## Selection of a crystal from crystals of space group R3m by its minimum direct gap

Target: a minimum direct gap of 1.54 eV, within 0.06 eV. Candidates: 9 crystals of space group R3m. Each is calculated in turn with PBE in Elk 10.4.9. Before these calculations, all structures were relaxed with PBEsol. The candidates and their known mean atomic masses are as follows.

```
candidate   mean atomic mass (u)
AlBAs2                     46.91
CsGeBr3                    89.05
CsGeI3                    117.25
AlBP2                      24.93
GaBP2                      35.62
CsGeCl3                    62.38
SrCaNF                     40.18
Na2Li2TeSe                 44.41
BaSrBrN                    79.72
```

For crystals of space group R3m, earlier results link the mean atomic mass to the minimum direct gap. A higher mean atomic mass mostly means a smaller minimum direct gap. Candidates are chosen accordingly.

Run 1: CsGeCl3. Result: 1.30 eV.

The value lies below the target. So the next candidate should have a lower mean atomic mass. AlBAs2 is chosen, at 46.91 u. Its result is 0.55 eV.

Against expectation, AlBAs2 moved the result away from the target. The mean atomic mass does not explain everything. Since the value is too low, AlBP2 follows. Its mean atomic mass of 24.93 u is lower. The calculation gives 1.49 eV.

AlBP2 meets the target with 1.49 eV. The search took three runs.